Finding the biaxial strain in the (0001) plane that gives FeNi (R-3m) a target volume per atom

At which biaxial strain in the (0001) plane does the volume per atom of FeNi (R-3m) reach 10.90 Å³, within 0.01 Å³? This is answered here by calculations with PBEsol in VASP 6.6.1. For reference, the available settings are 0, +0.5, +1 and +1.5 %, and no others.

A first run is made at 0 %. The result is 10.74 Å³.

The current value is too low. From physics, stretching a crystal usually gives it more volume, so the search steps to +0.5 %. This gives 10.82 Å³.

From the last two runs, a linear estimate gives roughly +1.00 %. The next run is at +1 %, the nearest available setting, with a result of 10.90 Å³.

The result meets the target within the tolerance, which ends the search after three runs.

All runs described so far appear in the following table, in the order they were carried out.

| strain (%) | volume per atom (Å³) |
|---|---|
| 0 | 10.74 |
| 0.5 | 10.82 |
| 1 | 10.90 |